Finding the biaxial strain in the (0001) plane at which Si3Sn (P3m1) reaches a target volume per atom

We look for the biaxial strain in the (0001) plane that brings the volume per atom of Si3Sn (P3m1) to 23.649 Å³ (tolerance 0.060 Å³), using RPBE in GPAW. Runs are possible only at -2.4, -1.6, -0.8 and 0 %.

The first run, at -1.6 %, gives 23.842 Å³.

The value so far is too high. Since stretching a crystal usually gives it more volume, the next run uses -2.4 %. It gives 23.522 Å³. No setting reaches 23.649 Å³ within the tolerance. -2.4 % and -1.6 % are neighbours, and their results bracket the target, but neither lies within the tolerance. The closest is -2.4 %, with 23.522 Å³. A straight line between the two results reaches 23.649 Å³ at about -2.08 %.